We look for a crystal among 12 crystals of space group Amm2 whose mean nearest-neighbour distance is 2.015 Å, within 0.030 Å. The mean nearest-neighbour distance is calculated with PBEsol, using Quantum ESPRESSO 7.5, for one candidate after the other. Here are the candidates with their mean atomic mass, which is known in advance.

| candidate | mean atomic mass (u) |
|---|---|
| Au2BrCl | 127.32 |
| Ba2TiSnO6 | 53.72 |
| Hf3Ti3Al2Pt | 103.12 |
| Ti2Ta2NbVC6 | 56.13 |
| HfTi3N2 | 58.35 |
| Co2PdPt3Si3 | 99.31 |
| MgZn3Te4 | 91.36 |
| Li8SiGeO8 | 15.79 |
| HfTi2NbSi8 | 49.32 |
| La2Zn6Ge2Sn | 84.92 |
| Ga4PN3 | 43.99 |
| ZrTi9Ge6 | 59.86 |

Earlier results for crystals of space group Amm2 show that those with a higher mean atomic mass mostly have a larger mean nearest-neighbour distance. We use this to guide the choice of the next candidate.

For HfTi2NbSi8, the first candidate, the calculated mean nearest-neighbour distance is 2.509 Å.

Since the result is above the target, we look for a lower mean atomic mass. Li8SiGeO8, at 15.79 u, gives 1.808 Å.

That is too low. Moving to a higher mean atomic mass, we take Ga4PN3, whose mean atomic mass is 43.99 u. Its result is 2.011 Å.

Since this is close enough to 2.015 Å, we have found the crystal and stop here after three runs.